# Tuning the volume per atom of WMoSe4 (P-6m2) through the biaxial strain in the (0001) plane

At which biaxial strain in the (0001) plane does the volume per atom of WMoSe4 (P-6m2) reach 19.985 Å³, within 0.040 Å³? We answer this with LDA calculations in GPAW 26.7.0. The calculations are limited to a fixed set of settings, namely -1, 0, +1 and +2 %.

A first calculation at 0 % yields 19.420 Å³.

So far the value is too low. Since stretching a crystal usually gives it more volume, the next run moves to the side that this points to, with +2 %, and gives 20.004 Å³.

This is close enough to the target of 19.985 Å³, within the tolerance, and the search ends after two runs.